### A target substitution energy among point defects in crystals that contain tantalum

Which of 9 point defects in crystals that contain tantalum has a substitution energy of 2.200 eV, within 0.100 eV? To answer this, PBEsol calculations are run in VASP on one candidate after another.

The following table collects the change in volume per atom of every candidate, taken from earlier calculations.

```
candidate  crystal structure                      defect  change in volume (%)
Ti2TaWN4                P3m1   C-doped, cell of 32 atoms                  0.35
TaNbN                   P31m  Cl-doped, cell of 27 atoms                  3.45
TiTaC2                  R-3m   V-doped, cell of 28 atoms                 -0.74
TaNbMoP3                  R3  As-doped, cell of 24 atoms                  0.90
TaW3Si8                 Cmmm  Sn-doped, cell of 36 atoms                  1.85
Ta2W3CN4               P-6m2   O-doped, cell of 40 atoms                 -0.33
TaFeB                  P-62m   O-doped, cell of 27 atoms                  0.54
Ti3TaSi4                Pmmm  Ge-doped, cell of 32 atoms                  0.62
TaNbRu6               P4/mmm  Pd-doped, cell of 32 atoms                  0.11
```

Earlier results for point defects in crystals that contain tantalum indicate that a larger change in volume per atom mostly goes together with a higher substitution energy. The choice of candidates was based on this. The first candidate is As-doped TaNbMoP3, and its substitution energy comes out as 0.906 eV. With the result too low, Sn-doped TaW3Si8 is chosen next for its larger change in volume per atom of 1.85 %. It gives 2.073 eV. This is too low, so a crystal with a larger change in volume per atom is tried next: Cl-doped TaNbN, whose change in volume per atom is 3.45 %. It gives 5.761 eV. After three runs, the search stops here. The change in volume per atom of the wanted crystal should lie between 1.85 % and 3.45 %, as follows from the results gathered so far and from the rule used to guide the search. No untried candidate has a change in volume per atom in this range, and the nearest value found was 2.073 eV for Sn-doped TaW3Si8.